We want to find the strain along [001] under uniaxial stress at which YSc2Ga2N5 (Imm2) has a band gap of 1.248 eV, with a tolerance of 0.001 eV. To do this, we run r2SCAN calculations in VASP at several settings. Keep in mind that the search is limited to the settings -1.6, -0.8, 0, +0.8 and +1.6 %, because runs can only be carried out at these.

At 0 %, the starting point, the calculation yields 1.270 eV.

That is higher than we want. One run alone does not show which way the setting should change, so a second run follows at +1.6 %, giving 1.245 eV.

Since the target falls between what we got at 0 % and at +1.6 %, the next run is at +0.8 %, in between. The result is 1.248 eV.

That is close enough to the target of 1.248 eV, and no further runs were needed. In total the search took three runs.